# Finding a crystal with a chosen mean nearest-neighbour distance among crystals of space group P-6m2

Which of 13 crystals of space group P-6m2 has a mean nearest-neighbour distance of 2.9291 Å, within 0.0300 Å? To find out, the mean nearest-neighbour distance was calculated for one candidate after another with r2SCAN in GPAW.

The table below gives the mean atomic mass of every candidate, which was known beforehand.

```
candidate,mean atomic mass (u)
V2SiP2S2,37
Co2Ni2SiGe,56
W2Mo5N7,68
MgCdSe2,74
ZrCo6Si3Ge3,57
Si5Ge,36
SrPt2PbO6,78
RbIn6Ag4,110
RbIn6Au4,142
Cs2SnPCl,90
BaLiAs,73
InBC,46
Zr5Hf3N8,69
```

In earlier results for crystals of space group P-6m2, the mean atomic mass and the mean nearest-neighbour distance mostly rise together, with a higher mean atomic mass going with a larger mean nearest-neighbour distance, and this guided the choice.

1. I began with InBC, which gives 2.0356 Å.
2. The value is below the target, so the next candidate has a higher mean atomic mass. This is RbIn6Au4 (142 u), which gives 2.9306 Å.

This is within the tolerance, so this crystal is the one that was being looked for.